At which biaxial strain in the (010) plane does Ti2NiPtSi4 (Pm) reach a mean nearest-neighbour distance of 2.4497 Å, within 0.0005 Å? We settle this with PET-OMat-S calculations done in UPET. Only the settings -0.5, 0, +0.5 and +1 % are available for runs.

The first run, at 0 %, gives 2.4413 Å.

Our current value was too low. Physics helps here: stretching a crystal usually moves its atoms apart. That fixes the side of the next setting, +1 %, and the run there gave 2.4495 Å. This lies close enough to the target value of 2.4497 Å, so no further runs are needed.